Selecting from films that contain fluorine by minimum direct gap

The minimum direct gap should be 4.69 eV, within 0.10 eV. Candidates: 11 films that contain fluorine, calculated in turn with PBE in SIESTA 5.4.2. The candidates and their mean nearest-neighbour distances, as found in earlier calculations, are as follows.

```
candidate          crystal structure                     film  mean nearest-neighbour distance (Å)
PbF2(111)                   fluorite                   13.8 Å                                2.535
CdF2(111)                   fluorite                   12.7 Å                                2.378
LiAlF4(110)                        –    9 Å, F at the surface                                1.740
K2NaF3(110)                        –  11 Å, Na at the surface                                2.485
YOF(0001)                       R-3m                   18.8 Å                                2.330
K2AgF3(110)                        –  11 Å, Ag at the surface                                2.542
Li3Al3Cl2F10(110)                  –   9 Å, Cl at the surface                                1.796
YF3(10-10)                     P-3m1                   10.2 Å                                2.250
CaF2(111)                   fluorite                    6.2 Å                                2.365
Cs2SiF6(110)                   Fm-3m                    6.3 Å                                2.023
Li3Al3Br2F10(110)                  –   9 Å, Br at the surface                                1.814
```

Earlier results for films that contain fluorine show that those with a larger mean nearest-neighbour distance mostly have a smaller minimum direct gap. This guides the choice of the next candidate.

K2AgF3(110) is calculated first and gives 2.66 eV. Too low, so a crystal with a smaller mean nearest-neighbour distance is next: Cs2SiF6(110) (mean nearest-neighbour distance 2.023 Å). It gives 6.98 eV. A linear estimate puts the target at a mean nearest-neighbour distance of about 2.298 Å. YOF(0001) comes nearest with 2.330 Å and yields 4.64 eV. This crystal matches the target within the tolerance, which ends the search after three runs.